## Finding the biaxial strain in the (001) plane that sets the volume per atom of Ni7PdSi4Ge4 (Pm)

Calculations with PBE in the unnamed code are used to locate the biaxial strain in the (001) plane at which the volume per atom of Ni7PdSi4Ge4 (Pm) equals 13.45 Å³ to within 0.01 Å³. Runs are available only at 0, +0.75, +1.5 and +2.25 %.

A first calculation at 0 % yields 13.35 Å³.

The result so far is too low. Since stretching a crystal usually gives it more volume, the next run uses +1.5 %, which gives 13.53 Å³.

From the last two runs, a straight line places the target at roughly +0.83 %, so the nearest available setting, +0.75 %, is run next and gives 13.44 Å³.

This is within the tolerance, and the search ends.